Tuning the volume per atom of Al2BN3 (P6_3mc) by pressure

The aim of this search is to find the pressure at which the volume per atom of Al2BN3 (P6_3mc) reaches 8.708 Å³, within 0.020 Å³. Each setting is checked by a calculation with r2SCAN in VASP. Runs are possible only at the following settings: 0, 4, 8 and 12 GPa.

The first run, at 12 GPa, gives 8.570 Å³. The value obtained so far is too low. Because pressure lowers the volume per atom, the search moves to 4 GPa, which gives 8.829 Å³.

Drawing a straight line through the two most recent results puts the target near 7.7 GPa, so the next run uses the closest available setting, 8 GPa, and obtains 8.695 Å³. The value is close enough to the target, and the workflow ends the search at this point.